### Finding the biaxial strain in the (110) plane that gives YN (rock salt) the wanted density

The target is a density of 5.95 g/cm³ for YN (rock salt), within 0.01 g/cm³. I varied the biaxial strain in the (110) plane and calculated each setting with revM06 in VASP 6.6.1. Any run would have to use one of -1.6, -0.8, 0, +0.8 and +1.6 %.

At 0 %, the first result is 5.81 g/cm³.

The current value is too low. The relevant fact here is that stretching a crystal usually lowers its density. Following it, the next setting is -1.6 %. That run gives 5.95 g/cm³. That result meets the target within the tolerance. No further runs are needed.